Which value of the biaxial strain in the (0001) plane gives WS2 (P6_3/mmc) the wanted mean nearest-neighbour distance

Using PET-OMat-S+D3(BJ) in UPET, we searched for the biaxial strain in the (0001) plane at which WS2 (P6_3/mmc) has a mean nearest-neighbour distance of 2.4104 Å, within 0.0005 Å. Only -0.5, 0, +0.5 and +1 % are available as settings for the runs.

Starting at +1 %, we obtain 2.4135 Å. The current result is too high. Because stretching a crystal usually moves its atoms apart, the search moved to +0.5 %, which gave 2.4103 Å. This is within the tolerance, and the search ends. From interpolation between the runs, we estimate that 2.4104 Å is met exactly at about +0.516 %.